At what biaxial strain in its plane does the density of states near the Fermi level of NbWSe2S2 (single layer) come to 0.669 states/eV per atom, within 0.006 states/eV per atom? I answered this with PBEsol calculations in ABINIT 10.8.3. The calculations were limited to the settings -0.75, 0, +0.75 and +1.5 %. Any answer therefore refers to one of these values rather than to a point in between.

The first run, at 0 %, gives 0.614 states/eV per atom.

This is too low. One result is not enough to tell which way to move, so a second run was done at -0.75 %, and it gives 0.666 states/eV per atom.

As this falls within the tolerance, no further runs were needed.